The search covers 10 crystals of space group I4_1/amd and looks for a formation energy of -1.3996 eV/atom, allowing 0.0600 eV/atom. Candidates are calculated singly with r2SCAN, using VASP 6.6.1.

Each candidate's mean atomic mass is already known and serves as a guide. The values are listed below.

\begin{tabular}{lr}
\hline
candidate & mean atomic mass (u) \\
\hline
AuO2 & 76.3 \\
ZnCdO2 & 52.4 \\
CaCrO4 & 26.0 \\
BiO2 & 80.3 \\
TiNbN2 & 42.2 \\
MgHfN2 & 57.7 \\
BaAu2O2 & 112.7 \\
NbO2 & 41.6 \\
LuVS4 & 59.0 \\
YInN2 & 57.9 \\
\hline
\end{tabular}

The choice is guided by earlier results for crystals of space group I4_1/amd, where the formation energy is mostly higher when the mean atomic mass is higher. The first candidate is TiNbN2, whose formation energy comes out as -1.5741 eV/atom. With the last result too low, MgHfN2 is chosen next for its higher mean atomic mass of 57.7 u. Its calculation gives -1.7719 eV/atom. Against the rule of thumb, the result for MgHfN2 lies further from the target than before, so the mean atomic mass does not account for everything. The search proceeds. Since the result lies below the target, a crystal with a higher mean atomic mass is taken next: AuO2, at 76.3 u, which gives 0.2444 eV/atom. A straight line through the last two results puts the target at a mean atomic mass of about 61.1 u. Of the remaining candidates, LuVS4 comes closest with 59.0 u, and it gives -1.3663 eV/atom. With this value the crystal meets the requirement, and no further candidates need to be calculated.